The aim is to find which of 10 point defects in crystals that contain niobium has a defect formation energy of 2.3 eV, within 0.2 eV. The defect formation energy is calculated for one candidate at a time with PBE in VASP. For each candidate, the maximum shift of a host atom has been determined in earlier calculations:

| candidate | crystal structure | defect | max. shift of a host atom (Å) |
|---|---|---|---|
| TaNbPdS6 | – | Pd-on-S antisite (site 1 of 6), sheet, cell of 27 atoms | 0.097 |
| NbMn2Al | Heusler | Nb vacancy, cell of 31 atoms | 0.102 |
| ZrNbN2 | P-6m2 | Nb vacancy, cell of 35 atoms | 0.138 |
| ZrNb3B8 | P6/mmm | Zr-on-Nb antisite, cell of 24 atoms | 0.017 |
| TaNbN2 | Cm | Ta vacancy (site 1 of 2), cell of 23 atoms | 0.165 |
| NbAlWC | P-6m2 | Nb-on-W antisite, cell of 32 atoms | 0.058 |
| TiNbRu2 | P4/mmm | Ti vacancy, cell of 31 atoms | 0.089 |
| LiNbGeO5 | Pnma | O vacancy (site 1 of 4), cell of 31 atoms | 0.416 |
| LiNbO3 | R3c | Li vacancy, cell of 39 atoms | 0.151 |
| Nb2AsP | Cm | As vacancy (site 2 of 3), cell of 35 atoms | 0.057 |

Earlier results for point defects in crystals that contain niobium show that a larger maximum shift of a host atom mostly goes with a higher defect formation energy. This tendency guided the choice of candidates.

1. Starting with the Nb vacancy in ZrNbN2, the calculated value is 3.1 eV.
2. The value exceeds the target. The next candidate therefore has a smaller maximum shift of a host atom: the Ti vacancy in TiNbRu2, at 0.089 Å, which gives 2.4 eV.

Its value lies within the tolerance, and it is thus the crystal sought.